At which pressure does the band gap of Ba2HfTiO6 (P4/mmm) come to 2.876 eV, within 0.008 eV? This is determined with MS2 in VASP 6.6.1. All calculations were performed on structures relaxed with PBEsol. No settings other than 0, 3, 6 and 12 GPa were considered in the runs.

The first calculation, at 0 GPa, results in 2.717 eV.

Since the value at the extreme setting was already too low, the search is limited to the settings on one side. 3 GPa is tried next and gives 2.762 eV.

A straight line through the last two runs reaches the target at about 10.6 GPa. The nearest available setting, 12 GPa, gives 2.875 eV.

The target of 2.876 eV is met within the tolerance, and the search is stopped.